# Finding the biaxial strain in the (001) plane that gives Pt2Si (I4/mmm) a chosen strain normal to the plane

We want the strain normal to the plane of Pt2Si (I4/mmm) to come to 3.697 %, give or take 0.500 %, by changing the biaxial strain in the (001) plane. Each run is a calculation with PBEsol in the unnamed code. Only the following settings are available for runs: -3, -1.5, +1.5 and +3 %.

A first calculation at +3 % yields −6.029 %.

Our current result is too low. We know that a crystal that is stretched in a plane usually gets thinner across it, and this tells us to move to −1.5 %. There the value is 1.775 %.

From a straight line through the last two points we estimate −2.6 %. The closest setting available is −3 %, giving 3.834 %.

That is within the tolerance, and the search is complete.